## Searching crystals of space group Cmc2_1 for a target band gap

Calculations with r2SCAN in the unnamed plane-wave code are run on one candidate at a time to find which of 10 crystals of space group Cmc2_1 has a band gap of 4.45 eV, within 0.20 eV. The calculations start from crystal structures that had previously been relaxed with PBE. Before any calculation of the target property, the mean atomic mass of every candidate was already available, as listed below.

```
candidate  mean atomic mass (u)
In3SbAsP                  95.35
TaAlO4                    45.32
NiRu3                     90.48
In3Sb2As                 110.48
ScTaO4                    48.32
Al2BN3                    17.80
Na2SiO3                   20.34
TaVO4                     49.31
Ga3PN2                    44.69
Na2GeO3                   27.77
```

Since earlier results for crystals of space group Cmc2_1 show that those with a higher mean atomic mass mostly have a smaller band gap, the mean atomic mass served as a guide in choosing the next candidate.

For NiRu3, the first crystal tried, the result is 0.00 eV. That result is too low, so the next candidate is a crystal with a lower mean atomic mass: Al2BN3, whose mean atomic mass is 17.80 u. It gives 5.26 eV. According to a linear estimate based on the last two results, a mean atomic mass of about 28.99 u should meet the target. Of the remaining candidates, Na2GeO3 lies closest at 27.77 u, and the calculation returns 3.52 eV. A linear estimate from the last two results suggests a mean atomic mass of about 22.44 u. Among the crystals not yet calculated, Na2SiO3 is the closest, at 20.34 u, and its result is 4.43 eV. The search ends with Na2SiO3, whose value of 4.43 eV meets the target after four runs in total.